### Matching a prescribed volume per atom within a set of crystals of space group Pmmm

We seek, among 13 crystals of space group Pmmm, a crystal whose volume per atom equals 13.20 Å³ to within 0.20 Å³. Each candidate is computed in turn with LDA in Quantum ESPRESSO. Below, the candidates are listed with their known mean atomic mass.

```
candidate   mean atomic mass (u)
Fe2CoCu                    58.54
TaVSi2                     72.02
VWSi2                      72.74
MnNiPdPt                  103.78
TiTaGe2                    93.52
VMoSi2                     50.77
BaSrZrPbO6                 61.94
BaSrZrTiO6                 46.00
LiCdAu2Pt4                161.70
CoNi3Si8                   38.31
YSc2AlN4                   32.73
TiVSi2                     38.74
HfTaSi2                   103.90
```

Earlier results for crystals of space group Pmmm indicate that those with a higher mean atomic mass mostly have a larger volume per atom, which is used to guide the search. The calculation for BaSrZrTiO6 comes first and returns 12.94 Å³. Next is VMoSi2, whose mean atomic mass of 50.77 u is higher. Its result is 13.07 Å³. The result matches the target of 13.20 Å³, so this crystal is the one sought.